For SrSnO3 (cubic perovskite), we look for the biaxial strain in the (111) plane that gives a mean nearest-neighbour distance of 2.2022 Å, accepting a deviation of 0.0020 Å. The runs are done with LAMMPS at the rigid-ion Morse level. For this question, only the settings -1.5, 0, +1.5 and +3 % are open to us in the runs.

The first run, at -1.5 %, gives 2.1836 Å. Known from physics: stretching a crystal usually moves its atoms apart. With the current value too low, the search moves to +1.5 % and obtains 2.2123 Å. Drawing a straight line through the last two results, we expect the target near +0.4 %. The closest setting we can use is 0 %. It gives 2.2025 Å. The result is within the tolerance, which completes the search. In total we made three runs.